The aim is a crystal among 11 crystals of three elements whose transverse speed of sound is 3.285 km/s, within 0.090 km/s. The transverse speed of sound is obtained with LDA in SIESTA for one candidate after another.

The mean atomic mass is already known for each candidate:

```
candidate,structure,mean atomic mass (u)
Pb2TeSe,R-3m,155
ScNiSb,half-Heusler,75
Al2AsP,R3m,40
TaNbTe8,P422,129
BiSbSe3,C2/m,114
ZrTaC2,P4/mmm,74
AlAgTe2,I-42d,98
TiAlCu2,Heusler,50
AlInAs2,P-4m2,73
Cd2TeSe,R3m,108
CaMgSe2,P4/mmm,56
```

Earlier data on crystals of three elements show that the transverse speed of sound is mostly lower where the mean atomic mass is higher. This holds for crystals of three elements and directs the search.

1. The first candidate is CaMgSe2, with a transverse speed of sound of 3.078 km/s.
2. With the value too low, the next candidate is TiAlCu2, with a lower mean atomic mass (50 u). It yields 3.229 km/s.

This is the crystal that was looked for, and the search ends.